We have 11 elemental crystals and want one whose basal-plane phonon-limited resistivity at 300 K is 8.8 μΩ cm, give or take 1.0 μΩ cm. We calculate the basal-plane phonon-limited resistivity at 300 K for one candidate after another with r2SCAN in the unnamed plane-wave code. From earlier calculations we already have the Fermi velocity of each candidate, and we put them in a table.

```
candidate	structure	mean Fermi velocity (×10⁵ m/s)
Ir	hcp	5.48
Pd	R-3m	2.38
Cu	R-3m	10.56
Hf	P6/mmm	3.44
Sn	I4_1/amd	13.38
Lu	hcp	3.04
Pt	I4/mmm	6.79
Au	I4/mmm	14.31
Au	P6_3/mmc	13.97
Rh	P6_3/mmc	4.29
Na	hcp	10.87
```

Among elemental crystals, a higher Fermi velocity mostly goes with a lower basal-plane phonon-limited resistivity at 300 K, judging by earlier results. That guides our choice here.

The first candidate is Au (I4/mmm), which gives 2.9 μΩ cm. That is too low, so we pick a crystal with a lower Fermi velocity: Sn, at 13.38 ×10⁵ m/s, which gives 9.4 μΩ cm. That matches what we want, so this crystal is our answer.